The aim here is to find the biaxial strain in the (001) plane for which RbBr (rock salt) has a density of 3.39 g/cm³, to within 0.01 g/cm³. Calculations were carried out with SIESTA at the PBE+D3(BJ) level. Runs are available at -1, 0, +1 and +2 % and at no other settings.

The first run, at +2 %, gives 3.23 g/cm³. The value obtained so far is too low. Since stretching a crystal usually lowers its density, the next run was made at +1 %, which gives 3.29 g/cm³. From the last two runs, a linear estimate puts the target at approximately -0.7 %. At -1 %, the closest available setting, the value is 3.41 g/cm³. As the target falls between the results for -1 % and +1 %, the next run was placed at 0 %. The value obtained is 3.35 g/cm³. Although the target of 3.39 g/cm³ is bracketed by the results for the adjacent settings -1 % and 0 %, both lie outside the tolerance. Of the two, -1 % gives the closer value, 3.41 g/cm³. Linear interpolation suggests that the target would be reached at roughly -0.7 %.